Among 11 crystals that contain zirconium, a crystal with a formation energy of -1.1420 eV/atom within 0.0900 eV/atom is sought. The formation energy is calculated for one candidate at a time, with SevenNet-l3i5 in SevenNet.

The table below lists the mean nearest-neighbour distance of each candidate, taken from earlier calculations.

| candidate | structure | mean nearest-neighbour distance (Å) |
|---|---|---|
| ZrHf2GeO8 | P-4m2 | 2.0155 |
| Zr2HfTiS6O2 | C2 | 2.2168 |
| ZrHf2SnO8 | R3m | 2.2000 |
| ZrSnPb2O6 | Cm | 2.1342 |
| ZrHfS3O | Amm2 | 2.3310 |
| Zr3HfNb2C3N3 | P31m | 2.2706 |
| ZrAl2PbO6 | P-3m1 | 1.9460 |
| ZrNbSiC | R3m | 2.3654 |
| CaZr2PbO6 | P4mm | 2.1339 |
| ZrTiSi3Ge | C2 | 2.6334 |
| Sr3ZrNb2O9 | P-3m1 | 2.2199 |

Earlier results for crystals that contain zirconium show that those with a larger mean nearest-neighbour distance mostly have a higher formation energy. For crystals that contain zirconium, this is used to guide the choice.

The search starts with ZrHf2GeO8, which gives -2.8482 eV/atom.

A larger mean nearest-neighbour distance is sought because the last value is too low. The candidate ZrNbSiC (2.3654 Å) is taken and gives -0.7072 eV/atom.

By linear estimate, the target corresponds to a mean nearest-neighbour distance of about 2.2943 Å. The next candidate is therefore Zr3HfNb2C3N3, whose mean nearest-neighbour distance is 2.2706 Å. It gives -1.1319 eV/atom.

This crystal is therefore the one sought, and the search ends after three runs.